Goal: a Young's modulus of 46 GPa, within 4 GPa, among 12 crystals that contain zinc. Method: SevenNet-l3i5 in SevenNet, applied to one candidate after another.

Previous calculations already give one property for each candidate. That property is the formation energy. The table shows it.

| candidate | structure | formation energy (eV/atom) |
|---|---|---|
| Mg2Zn2Cd2S5O | Cm | -1.0255 |
| Mg2Zn2AgAu | P-6m2 | -0.2662 |
| TiZnCS | R3m | -0.0980 |
| MgZnCd2Hg2O6 | Cm | -1.0410 |
| Zn4TeSeS2 | Cm | -0.6519 |
| Hf4ZnPt | C2/m | -0.4750 |
| Mg3ZnGe4O12 | C2 | -1.9949 |
| ZnAg2SiS4 | Pmn2_1 | -0.4932 |
| ZnIn4CdO8 | F-43m | -1.4834 |
| Zn2CuO3 | I4/mmm | -0.9931 |
| ZnS | zinc blende | -0.8187 |
| Zn3CdSe2S2 | P3m1 | -0.6945 |

Earlier results on crystals that contain zinc help here. Where the formation energy is higher, the Young's modulus is mostly lower. The next candidate is chosen on this basis.

The search begins with Mg2Zn2AgAu, which gives 29 GPa. The result is too low. ZnAg2SiS4 has a lower formation energy, namely -0.4932 eV/atom. It comes out at 47 GPa. That crystal meets the target of 46 GPa. The search ends after two runs.